### Dependence of the volume per atom of TaAl2Cu (I4/mmm) on share of Cu replaced by Pt

Using PET-OMat-S in UPET, we search for the share of Cu replaced by Pt at which TaAl2Cu (I4/mmm) has a volume per atom of 15.774 Å³, to within 0.020 Å³. Calculations are available only at 0, 25, 50, 75 and 100 %.

At 0 %, the first calculation yields 15.477 Å³. At the extreme setting the first result was too low, which leaves settings on one side only. The next run, at 50 %, gave 15.775 Å³. The target of 15.774 Å³ is thus met within the tolerance, and the search stops here. Interpolation between the runs places the exact value of 15.774 Å³ at about 49.8 %.